This section looks for the share of Se replaced by Te that brings the volume per atom of Hf2Sn2Se5S3 (Pm) to 28.344 Å³ within 0.200 Å³. Each run is an r2SCAN+D3(BJ) calculation in VASP. You can pick from 0, 20, 60, 80 and 100 %, and no other settings are possible for the runs.

The first setting is 20 %, which gives 25.807 Å³.
We are below the target and do not yet know which way to go, so we also run at 60 %. That gives 27.484 Å³.
A linear estimate from the last two runs points to about 81 %. We take 80 %, the closest available setting, and get 28.300 Å³.
This value is close enough to the target, and we stop after three runs.

For reference, here are all of the runs in the order they were carried out.

```
share replaced (%)  volume per atom (Å³)
20                                25.807
60                                27.484
80                                28.300
```